### Selecting one of the films with (10-10) faces that contain sulfur by its ionisation energy

Among 12 films with (10-10) faces that contain sulfur, we look for one with an ionisation energy of 6.65 eV within 0.09 eV. The ionisation energy is calculated for one candidate at a time with PBEsol in the unnamed code.

We list the band gap of the candidates in the table below. The values are taken from earlier calculations.

```
candidate             crystal structure                   film  band gap (eV)
Sn3Te2S(10-10)                    P-3m1                  7.5 Å            0.5
PbSnS2(10-10)                      R-3m                  5.9 Å            0.5
In2S3(10-10)                       R-3c                  5.7 Å            1.9
MgCd5SeS5(10-10)                   P31m                 12.4 Å            1.8
Mg2SnS3(10-10)                    P-3m1                  9.8 Å            0.9
Si5S2O8(10-10)                        –  7 Å, S at the surface            1.4
K2HfSb2S6(10-10)                    P-3                 17.6 Å            1.6
CdS(10-10)                     wurtzite                 14.3 Å            1.3
ZnHgS2(10-10)                    P6_3mc                  3.4 Å            1.4
Al2S3(10-10)                       R-3c                  5.2 Å            2.9
Pb2SeS(10-10)                      R-3m                  3.7 Å            0.5
Zn2CdHg3Se3S3(10-10)               P31m                 18.5 Å            0.7
```

The choice of candidates is guided by earlier results for films with (10-10) faces that contain sulfur. In these, the ionisation energy is mostly higher when the band gap is larger. Starting with CdS(10-10), the result is 5.94 eV. The result is below the target. A larger band gap is chosen next: MgCd5SeS5(10-10), with 1.8 eV, which gives 6.11 eV. Since the value is too low, In2S3(10-10) is taken next for its larger band gap of 1.9 eV. The result is 6.47 eV. Too low a result calls for a larger band gap. The candidate Al2S3(10-10), at 2.9 eV, gives 6.66 eV. This crystal is the one that was sought. Its value matches the target of 6.65 eV within the tolerance.